### Finding the pressure that gives TiSi4C5 (R3m) a target lattice parameter a

Calculations with SevenNet-l3i5+D3(BJ) in SevenNet are used to find at which pressure the lattice parameter a of TiSi4C5 (R3m) comes to 3.0702 Å, within 0.0020 Å. Only the settings 0, 2, 4 and 6 GPa can be used.

A first calculation at 0 GPa yields 3.1037 Å. The value so far is too high. Since pressure usually shortens the lattice parameters, the next setting is 4 GPa. It gives 3.0809 Å. A straight line through the last two runs reaches the target at about 5.9 GPa. The nearest available setting is 6 GPa. It gives 3.0699 Å. This value is within the tolerance of the target. The search took three runs in total.